**Identification of a crystal with a prescribed band gap among crystals of space group Cm**

A band gap of 2.30 eV, within 0.09 eV, is sought among 17 crystals of space group Cm. For this purpose, the candidates are calculated individually with SIESTA 5.4.2 at the PBE+D3 level. The following table lists the formation energy of the candidates as determined in earlier calculations.

```
candidate	formation energy (eV/atom)
AlGa5P6	-0.4620
Ga2In2Se3S	-0.6060
AlGaIn2P4	-0.3593
Bi2Sb2Te4SeS	-0.2505
AlGa5As6	-0.3812
Al2GaSb2As5	-0.1072
BiSb3Te3Se3	-0.2302
Ga4SbAsP2	-0.3019
Al2GaInSiO8	-2.4460
AlGaInN3	-0.7280
Zn3Cd4Te6Se	-0.3602
Al5SbAs4	-0.4179
Al4SbAsP2	-0.4367
MgZnCdO3	-1.8487
Mg3ZnSe4	-1.1228
AlGaInP3	-0.4182
Ga5SbAs4	-0.3157
```

For crystals of space group Cm, a higher formation energy has been found in earlier results to go mostly with a smaller band gap, and the selection was guided accordingly.

1. A first calculation is performed for Al2GaSb2As5 and yields a band gap of 0.00 eV.
2. With the result below the target, MgZnCdO3 is selected next for its lower formation energy of −1.8487 eV/atom. This yields 0.88 eV.
3. This result is too low, so a crystal with a lower formation energy is taken next: Al2GaInSiO8, with a formation energy of −2.4460 eV/atom. It gives 2.28 eV.

This crystal is thus the one sought, and no further candidates were calculated. In total, three runs were made.